Calculations with PBEsol in VASP are used to search 11 crystals that contain zinc for one whose effective hole mass comes to 0.207 mₑ, allowing a deviation of 0.050 mₑ, with one candidate calculated at a time.

The table below gives the minimum direct gap of the candidates, taken from earlier calculations.

<table>
<tr><th>candidate</th><th>structure</th><th>minimum direct gap (eV)</th></tr>
<tr><td>Zn2TeSe</td><td>P2</td><td>0.426</td></tr>
<tr><td>MgZnSi2N4</td><td>P2_1</td><td>3.996</td></tr>
<tr><td>MgZnCdO3</td><td>P-3m1</td><td>0.944</td></tr>
<tr><td>Ca2ZnCl2O2</td><td>I4/mmm</td><td>3.081</td></tr>
<tr><td>Mg2Zn3PbTe6</td><td>P3m1</td><td>1.196</td></tr>
<tr><td>Zn3TeSe2</td><td>P3m1</td><td>0.465</td></tr>
<tr><td>MgZn8CdSe10</td><td>P3m1</td><td>0.934</td></tr>
<tr><td>Zn3Te2Se</td><td>I-4m2</td><td>1.021</td></tr>
<tr><td>CaZnCdSe3</td><td>P3m1</td><td>0.928</td></tr>
<tr><td>Sr3ZnHF7</td><td>Amm2</td><td>2.811</td></tr>
<tr><td>ZnBe3O4</td><td>Amm2</td><td>3.531</td></tr>
</table>

Earlier results for crystals that contain zinc show that those with a larger minimum direct gap mostly have a larger effective hole mass, and this trend guides the choice of candidates. The search opens with Ca2ZnCl2O2, for which the effective hole mass comes to 0.704 mₑ. With the value too high, the next choice is Sr3ZnHF7, which has a smaller minimum direct gap of 2.811 eV and gives 2.224 mₑ. With Sr3ZnHF7, the result moves away from the target rather than towards it, indicating that the minimum direct gap is not the whole story. The search continues with the remaining candidates. Because the value exceeds the target, Zn2TeSe is tried next, since its minimum direct gap of 0.426 eV is smaller. It returns 0.114 mₑ. A linear estimate from the two latest results gives a minimum direct gap of about 0.531 eV for the target, and Zn3TeSe2, which at 0.465 eV comes nearest among the remaining crystals, gives 0.229 mₑ. With this result, the crystal in question is identified as the one that was sought, after four runs in total.